GaAlN2 (P-4m2): the biaxial strain in the (001) plane required for a specified strain normal to the plane

The aim was to find the biaxial strain in the (001) plane at which the strain normal to the plane of GaAlN2 (P-4m2) reached 1.1 % within 0.2 %. This was determined from PBE calculations in Quantum ESPRESSO. The grid of settings comprised -2, -1, +1 and +2 % only.

The search began at +2 %, where the value was -2.2 %. The result was too low. It is known that a crystal that is stretched in a plane usually gets thinner across it. The search therefore moved to +1 %, and this run gave -1.1 %. The straight line through the previous two runs crossed the target at about -1.0 %. At -1 %, the setting nearest to this, the value was 1.0 %. This lay close enough to the target of 1.1 %, and the search stopped after three runs.

The following table summarizes every run carried out for this section, in chronological order.

| strain (%) | normal strain (%) |
|---|---|
| 2 | -2.2 |
| 1 | -1.1 |
| -1 | 1.0 |